# Which biaxial strain in the (0001) plane gives the target maximum atomic spin moment in MnB2 (P6/mmm)

At which biaxial strain in the (0001) plane does the maximum atomic spin moment of MnB2 (P6/mmm) reach 2.380 μB, to within 0.004 μB? Calculations with LDA in CP2K answer this. Geometries come from an earlier relaxation with PBEsol. Runs are possible only at -1.6, -0.8, 0, +0.8 and +1.6 %.

A first run is made at 0 %. It gives 2.414 μB. That is too high, and one run does not show which way to go. A second run at -1.6 % gives 2.371 μB.

The results at -1.6 % and 0 % bracket the target. At -0.8 %, between them, the value is 2.393 μB. No available setting reaches 2.380 μB within the tolerance. The target sits between the neighbouring settings -1.6 % and -0.8 %, and a straight line between their results meets it at about -1.27 %. The nearer of the two is -1.6 %, which gives 2.371 μB.